W2TeSe3 (single layer) and strain along the line at right angles to a shortest lattice vector under uniaxial stress: a step-by-step search for a wanted minimum direct gap

In this example we want to find the strain along the line at right angles to a shortest lattice vector under uniaxial stress at which the minimum direct gap of W2TeSe3 (single layer) comes to 1.34 eV, within 0.01 eV. We answer this with calculations using PBE in VASP 6.6.1. Only 0, +0.75, +1.5 and +2.25 % are available as settings for the runs, and any answer must be chosen from among them.

The first run is made at 0 % and gives a value of 1.40 eV. Since the first run sat at the edge of the available settings and its value was too high, all remaining candidates lie on one side. Of these, +1.5 % comes next, and it gives 1.33 eV. This is close enough to 1.34 eV to count as a match, so no further runs are needed. In total we made two runs.